Searching crystals of space group Fm-3m that contain oxygen for a given lattice parameter a

The question here is which of 13 crystals of space group Fm-3m that contain oxygen has a lattice parameter a of 7.87 Å, within 0.08 Å. We calculate the lattice parameter a one candidate at a time with MACE-MPA-0 in MACE.

To guide the choice we have the mean atomic mass for all candidates, as listed here.

```
candidate	mean atomic mass (u)
Sr6SnPbO2	88
Ca2MgOsO6	39
Ba2MgWO6	58
Sr2AgIO6	51
La2CoSnO6	55
FePb2BiO6	78
Mg2TaAlO6	35
NaSr2BrO6	37
Sr2NbInO6	48
ZrGe2SnO6	45
Pr2ZrCoO6	53
Ba2TaRuO6	65
Ca6SnPbO2	60
```

Earlier results give a useful rule for crystals of space group Fm-3m that contain oxygen: where the mean atomic mass is higher, the lattice parameter a is mostly larger as well. We let this guide the choice.

First up is Ba2TaRuO6, with a lattice parameter a of 8.21 Å. Too high. Ba2MgWO6, whose mean atomic mass is 58 u, is lower in mean atomic mass and gives 8.23 Å. Ba2MgWO6 doesn't follow the rule of thumb, since its result lies further from the target. So there is more to it than the mean atomic mass. To lower the result, we select Sr2AgIO6, with a lower mean atomic mass of 51 u. Its value is 8.39 Å. That went the wrong way: Sr2AgIO6 took us away from the target. The mean atomic mass is only a rough guide. Because the last result is too high, the search moves to a crystal with a lower mean atomic mass, namely Ca2MgOsO6 (39 u). The result is 7.86 Å. That matches the target of 7.87 Å, and we can stop after four runs.